We want to know the biaxial strain in the (10-10) plane at which BaTiSi3O9 (P-6c2) has a minimum direct gap of 3.732 eV, to within 0.006 eV. The runs below were done with r2SCAN in VASP 6.6.1. Keep in mind that runs exist for -1, -0.5, 0, +0.5 and +1 % only.

At +0.5 %, the first run gives 3.702 eV. The result is below the target. A single run does not tell us the direction, so a second one follows at +1 %, giving 3.667 eV. A straight line through the two latest points meets the target at roughly +0.07 %, so the next run is at the nearest available setting, 0 %. It yields 3.735 eV. With this result the target of 3.732 eV is met, and the search ends.